This section determines, by LDA calculations in the unnamed code, the pressure that brings the mean nearest-neighbour distance of Ti2Ga (P6_3/mmc) to 2.574 Å within 0.002 Å. Calculations are available only at the following settings: 0, 2.5, 5 and 7.5 GPa.

The search begins at 0 GPa, where the value obtained is 2.590 Å. Present result: too high. Relevant relation: pressure usually brings the atoms closer together. Next setting: 5 GPa. Result at 5 GPa: 2.561 Å. The linear estimate based on the last two runs is 2.8 GPa. At 2.5 GPa, the nearest setting available, the result is 2.575 Å. The tolerance is met, and no further runs are needed. The search took three runs.